Which of 14 crystals that contain nitrogen has a minimum direct gap of 2.644 eV, to within 0.200 eV? To answer this, the minimum direct gap is calculated for one candidate at a time, with PBE in ABINIT 10.8.3. The geometries were not relaxed with the method used here but beforehand with LDA. For each candidate we already know the mean atomic mass, as listed below.

| candidate | mean atomic mass (u) |
|---|---|
| TaNO (P2_1/c) | 70.3 |
| GaInN2 (P3m1) | 53.1 |
| Al5InN6 (R3) | 27.8 |
| ScInN2 (P3m1) | 46.9 |
| SiGe5N8 (I-4) | 35.9 |
| Hf5GeN8 (Pm) | 76.9 |
| Al5GaN6 (R3) | 24.1 |
| Al2Ga2InN5 (R3m) | 37.8 |
| B3AsPN (P3m1) | 25.4 |
| Si5GeN8 (Pm) | 23.2 |
| GeSn5N8 (Pm) | 55.6 |
| LuInN2 (P3m1) | 79.5 |
| Hf5SiN8 (I-4) | 73.8 |
| AlN (wurtzite) | 20.5 |

Among crystals that contain nitrogen, a higher mean atomic mass has mostly gone together with a smaller minimum direct gap in earlier results, and this is used to choose among the candidates. The search begins with TaNO, for which the calculation gives 2.228 eV. The result is below the target. We therefore move to a lower mean atomic mass and take GaInN2 (53.1 u), which gives 0.497 eV. With GaInN2 the value moved in the wrong direction, which shows that mean atomic mass does not decide everything. The search continues. Since the value falls short of the target, the next candidate should have a lower mean atomic mass. This is AlN, at 20.5 u, which yields 4.357 eV. From the last two results, a straight line suggests a mean atomic mass of about 35.0 u. The remaining candidate closest to this is SiGe5N8 (35.9 u), giving 2.554 eV. That matches the target, 2.644 eV, and the search ends here.